Target: an in-plane stress of 4.69 GPa for SiSn3O8 (R-3), within 0.50 GPa. Setting varied: biaxial strain in the (0001) plane. Each run is calculated with MACE-MPA-0 in MACE. Runs are available only at the following settings: -1, -0.5, +0.5 and +1 %.

The initial run is made at +0.5 % and gives 2.56 GPa.

It is known that more stretching needs more tensile stress. As the value so far is too low, +1 % is the appropriate next setting. It yields 4.98 GPa.

That lies within the tolerance, which ends the search.